The aim was to find, among 9 crystals of two elements, a crystal with a Drude plasma energy of 2.88 eV within 0.10 eV. Calculations used PBEsol in VASP, one candidate after another.

We list below the Fermi velocity of each candidate. The values come from earlier calculations.

| candidate | structure | mean Fermi velocity (×10⁵ m/s) |
|---|---|---|
| TiNb3 | P4/mmm | 3.9 |
| TiH2 | fluorite | 1.9 |
| Ag3Au | Cu3Au type | 10.8 |
| Li2Pt | P6/mmm | 8.0 |
| MnAl | CsCl type | 2.6 |
| In2Pd | P4/mmm | 9.8 |
| WN | WC type | 7.3 |
| LiAu | NiAs type | 8.2 |
| HfAl2 | I4/mmm | 5.7 |

Earlier results for crystals of two elements show that those with a higher Fermi velocity mostly have a higher Drude plasma energy. We used this to guide the choice.

1. For Li2Pt, the first candidate, the Drude plasma energy is 5.83 eV.
2. The value is too high. The next candidate, MnAl, has a lower Fermi velocity of 2.6 ×10⁵ m/s and gives 4.82 eV.
3. The result exceeds the target. TiH2, with its lower Fermi velocity of 1.9 ×10⁵ m/s, gives 2.94 eV.

It is therefore the crystal we were looking for. The search took three runs.